## Tuning the effective electron mass of Pt2Sn2SeS7 (Cm) through the strain along [100] under uniaxial stress

To find the strain along [100] under uniaxial stress at which Pt2Sn2SeS7 (Cm) attains an effective electron mass of 0.45 mₑ, within 0.01 mₑ, we performed a series of PBE+D3(BJ) calculations with VASP. Since runs are possible only at -3, -1.5, 0, +1.5 and +3 %, the answer is restricted to these values.

At −3 %, the initial run gives 0.41 mₑ. The opening run used an extreme setting and fell short of the target. This left settings on only one side to test, so −1.5 % was tried next and yielded 0.43 mₑ. From a linear estimate through the previous two runs, the target should lie at about 0.0 %. The closest setting that can be used is 0 %, and it gives 0.45 mₑ. This value lies within the tolerance, so the search was complete after three runs.

The runs described above are summarized in the following table in the sequence in which they were made.

```
strain (%)  electron mass (mₑ)
−3                        0.41
−1.5                      0.43
0                         0.45
```